# Tuning the minimum optical phonon frequency of MgZnO2 (R3m) by pressure

Target: minimum optical phonon frequency of MgZnO2 (R3m) equal to 112.04 cm⁻¹, tolerance 0.90 cm⁻¹. Variable: pressure. Method: PBE. Program: VASP. Runs are available only at the following settings: 0, 3, 6 and 12 GPa.

The first run is made at 0 GPa and gives 120.47 cm⁻¹. Run 1 was made at an extreme setting, and its result was too high. The search therefore continues on one side only, with 3 GPa. Result: 116.85 cm⁻¹. From a linear estimate the target lies at about 7.0 GPa. At 6 GPa, the nearest available setting, the value is 112.36 cm⁻¹. The search is terminated: the tolerance is satisfied after three runs.

Runs, in chronological order:

```
pressure (GPa)  min. optical phonon at Γ (cm⁻¹)
0                                        120.47
3                                        116.85
6                                        112.36
```